**Matching a chosen mean nearest-neighbour distance among crystals that contain tantalum: a worked exercise**

Our target is a mean nearest-neighbour distance of 2.182 Å, with a tolerance of 0.020 Å. The candidates are 9 crystals that contain tantalum. We compute their mean nearest-neighbour distances one by one with PBE in CP2K. The following table lists the mean atomic mass of each candidate, which is known beforehand.

| candidate | mean atomic mass (u) |
|---|---|
| Y3TaO7 (C222_1) | 50.88 |
| Ba2TiTaO6 (P4/mmm) | 59.95 |
| TaNbCu2O6 (R3) | 49.69 |
| TaNbN2 (Pmmn) | 75.47 |
| TaB2 (P6/mmm) | 67.52 |
| LuTaS4 (P-4m2) | 80.69 |
| ZrHfTaNb2N5 (Imm2) | 70.65 |
| Ta4Al11Ru (C222) | 70.10 |
| HfTaPd2Si4 (Pm) | 85.58 |

For crystals that contain tantalum, earlier results link the mean atomic mass to the mean nearest-neighbour distance. A higher mean atomic mass mostly comes with a larger mean nearest-neighbour distance. The search follows this trend.

1. First we take TaNbCu2O6. Its mean nearest-neighbour distance is 1.976 Å.
2. Too low. Next comes Ba2TiTaO6, with a higher mean atomic mass of 59.95 u. It yields 2.195 Å.

The result agrees with the target 2.182 Å within the tolerance. The search ends with this crystal after two runs.